At which shear strain between [100] and [001] does the mean nearest-neighbour distance of Ca5Ge3H (I4/mcm) reach 2.5623 Å, within 0.0007 Å? I answer this question with calculations using PBE in Quantum ESPRESSO. The available data are limited to the settings 0, +2.25, +4.5 and +6.75 %.

At +2.25 %, the starting point, the result is 2.5706 Å.

As the value is too high and its dependence on the setting is not yet known, I made a second run at +4.5 %. It gives 2.5661 Å.

From the last two runs, a linear estimate puts the target at roughly +6.4 %. At +6.75 %, the nearest available setting, the result is 2.5622 Å.

The result falls within the tolerance, and three runs were enough to reach it.

For reference, I collect every run from this section in the following table, in the order in which they were carried out.

```
strain (%)  mean nearest-neighbour distance (Å)
2.25                                     2.5706
4.5                                      2.5661
6.75                                     2.5622
```